# Target minimum direct gap of Ti3SnO8 (C2/m): scan over biaxial strain in the (001) plane

We searched for the biaxial strain in the (001) plane that brought the minimum direct gap of Ti3SnO8 (C2/m) to 1.613 eV, within 0.006 eV, using LDA calculations in GPAW. Calculations were possible only at -1.2, 0, +1.2 and +2.4 %, so the search was restricted to these settings.

The search began with a run at 0 % and a result of 1.663 eV. Because the value was too high and one run could not tell the direction, the next run was placed at -1.2 %. It gave 1.731 eV.

A linear estimate from the last two runs put the target at about +0.9 %, so we ran at +1.2 %, the closest setting available. It gave 1.632 eV. That moved toward the target without reaching it, and we continued to +2.4 %, which gave 1.613 eV. This was within the tolerance, and the search ended there.